Here the volume per atom of Sr2TiSnO6 (Fm-3m) should come out at 12.591 Å³, within 0.010 Å³. The unknown is the strain along [110] under uniaxial stress. We search for it with PBEsol runs in GPAW. We can only run the calculations at -1.2, 0, +1.2 and +2.4 %.

We start at +1.2 %. The result is 12.659 Å³.
The result so far is too high. Physics gives a guide here: stretching a crystal usually gives it more volume. Following it, we choose -1.2 % and obtain 12.515 Å³.
From the last two runs, a linear estimate gives roughly +0.1 %. The closest setting we can use is 0 %. There the value is 12.586 Å³.
The result falls within the tolerance. No further runs are needed.